## Dependence of the density of BaCaPb4 (Pnma) on biaxial strain in the (010) plane

The biaxial strain in the (010) plane required for the density of BaCaPb4 (Pnma) to reach 7.727 g/cm³, within a tolerance of 0.020 g/cm³, is located by a series of PET-OMat-S runs in UPET. Only the settings 0, +1.5, +3 and +4.5 % were accessible to the calculations.

A value of 7.581 g/cm³ results from the initial calculation at +4.5 %. The current value was too low. Given that stretching a crystal usually lowers its density, a run at +3 % was carried out, and 7.732 g/cm³ was found. This result is within the tolerance, so the search was concluded.